Which of 13 crystals that contain arsenic has a minimum direct gap of 0.680 eV, within 0.100 eV? The minimum direct gap is calculated for one candidate at a time with PBE in VASP 6.6.1. The table below lists the mean nearest-neighbour distance of each candidate, as known from earlier calculations.

| candidate | structure | mean nearest-neighbour distance (Å) |
|---|---|---|
| SbAs3Te5Se | Cm | 2.832 |
| Ga4As3P | R3m | 2.447 |
| BaCaLuAsO6 | P4_2/mmc | 2.093 |
| Al2InAs3 | P3m1 | 2.507 |
| Li2TaAsO6 | P4/m | 1.968 |
| Al4As3P | Amm2 | 2.436 |
| Al6GaAs6P | Imm2 | 2.464 |
| Ga8As7P | Pm | 2.461 |
| ZrCoAs | half-Heusler | 2.528 |
| Al3InAs2P2 | Pmm2 | 2.447 |
| LiBeAs | P4/nmm | 2.444 |
| GaBAs2 | P-4m2 | 2.236 |
| TaAsO5 | Pnma | 1.760 |

Among crystals that contain arsenic, a larger mean nearest-neighbour distance has in earlier results mostly gone together with a smaller minimum direct gap. The search draws on this tendency.

For Li2TaAsO6, the first candidate, the calculation yields 1.518 eV. This is too high, so a crystal with a larger mean nearest-neighbour distance comes next. It is GaBAs2, with a mean nearest-neighbour distance of 2.236 Å, and it gives 0.627 eV. The result falls within the tolerance around the target. This crystal is therefore the one looked for, found after two runs.